Selection of films that contain bismuth by minimum direct gap

Which of 12 films that contain bismuth has a minimum direct gap of 4.4 eV, within 0.1 eV? The minimum direct gap is calculated for one candidate at a time with HSE06 in the unnamed code. From earlier calculations, the candidates have the following mean nearest-neighbour distances.

```
candidate         crystal structure    film  mean nearest-neighbour distance (Å)
Bi2SO2(001)                    Pnnm   7.6 Å                                 2.25
GaBiTeO6(11-20)                P312   7.8 Å                                 1.91
GaBiO3(001)                    Pcca  19.8 Å                                 1.90
LaBiTeO2(100)                  I4mm   4.0 Å                                 2.33
LaBiO4(001)                    C2/c   4.1 Å                                 2.13
SrAgBiSe3(010)               P2_1/m   8.4 Å                                 2.72
NbBiO4(110)                  Cmc2_1   3.8 Å                                 1.94
BiVO4(100)                 I4_1/amd   7.3 Å                                 1.78
InBiO3(11-20)                   R3c  11.7 Å                                 2.10
Sr2ScBiO6(11-20)                R-3   8.7 Å                                 2.10
Bi2SeO6(110)                   Ccce   8.0 Å                                 1.87
Sr2ZnBiP(010)                P2_1/m   4.5 Å                                 2.56
```

The choice is guided by earlier results for films that contain bismuth, in which the minimum direct gap is mostly smaller where the mean nearest-neighbour distance is larger.

Calculation begins with Sr2ZnBiP(010), whose minimum direct gap is 1.7 eV. Since the value is too low, Bi2SeO6(110) follows, with its smaller mean nearest-neighbour distance of 1.87 Å. The result is 4.0 eV. Too low, so the search turns to a smaller mean nearest-neighbour distance, choosing BiVO4(100) (1.78 Å), which gives 4.5 eV. This crystal meets the criterion, and the search concludes after three runs.